### Matching a wanted band gap among crystals that contain germanium

We look for a crystal among 12 crystals that contain germanium with a band gap of 5.1 eV, to within 0.2 eV. Each run covers one candidate, with LC-ωPBE in VASP 6.6.1. The structures used here had been relaxed with HSE06.

The mean atomic mass of each candidate is already known:

| candidate | structure | mean atomic mass (u) |
|---|---|---|
| ZnGeO3 | R3c | 37.20 |
| GeTe2 | P4_12_12 | 109.28 |
| Mg2Ge2Sb3As | C2 | 79.26 |
| MgGeSbAs | P-4 | 73.40 |
| Zn4Si3GeO12 | R3 | 30.52 |
| Zn4SiGe3O12 | R3 | 34.97 |
| MgGeSb2 | I-42d | 85.11 |
| Cd2Ag4GeSnS8 | Pm | 69.01 |
| MgGeAs2 | I-42d | 61.69 |
| Ag2GeS3 | Cmc2_1 | 64.09 |
| CdAg2GeS4 | Pmn2_1 | 66.13 |
| Mg2Ge2SbAs3 | C2 | 67.55 |

Earlier results for crystals that contain germanium show that those with a higher mean atomic mass mostly have a smaller band gap. This guides the choice.

Run 1, MgGeAs2: 5.8 eV.

Since the value is too high, we pick Cd2Ag4GeSnS8, whose mean atomic mass is higher at 69.01 u. The result is 6.6 eV.

With Cd2Ag4GeSnS8, the value moved away from the target despite the guide, so mean atomic mass does not account for everything. Further candidates follow. Since the value is too high, we pick MgGeSb2, whose mean atomic mass is higher at 85.11 u. The result is 5.1 eV.

This is the crystal that was looked for, and the search ends.